We search 11 crystals of two elements for a band gap of 5.14 eV, within 0.10 eV. One candidate is calculated at a time, with r2SCANh in the unnamed code.

Below is the volume per atom for each candidate. These values come from earlier calculations.

```
candidate    structure  volume per atom (Å³)
KBr        zinc blende                  50.2
KCl          rock salt                  31.1
BaS          CsCl type                  28.2
RbBr       zinc blende                  57.9
RbBr         rock salt                  41.5
KBr          rock salt                  35.9
ZnS        zinc blende                  19.6
CaSe         rock salt                  26.1
KI           rock salt                  44.5
NaI          rock salt                  33.7
ZnSe       zinc blende                  22.7
```

Among crystals of two elements, a larger volume per atom mostly goes with a larger band gap. Earlier results show this, and the search uses it. Candidate 1 is RbBr (zinc blende), with a result of 5.27 eV. The result is above the target. Next is KI, whose volume per atom is smaller, at 44.5 Å³. It gives 5.13 eV. This is the crystal the search looked for.